# Fe3NiB2 (Fmm2): finding the share of Fe replaced by Co that gives the wanted net spin moment per atom

This page records a search for the share of Fe replaced by Co that brings the net spin moment per atom of Fe3NiB2 (Fmm2) to 0.65 μB (tolerance 0.03 μB), using PBE in FLEUR. The crystal structures were relaxed with PBEsol before these calculations. The only settings available for runs are 0, 33.3, 66.7 and 100 %.

At 100 % the result is 0.39 μB. The next run uses 66.7 % and gives 0.64 μB. I chose it because the first run, made at the extreme setting, gave a result that was too low, so only settings on one side were left. This meets the target of 0.65 μB within the tolerance, and I stopped after two runs.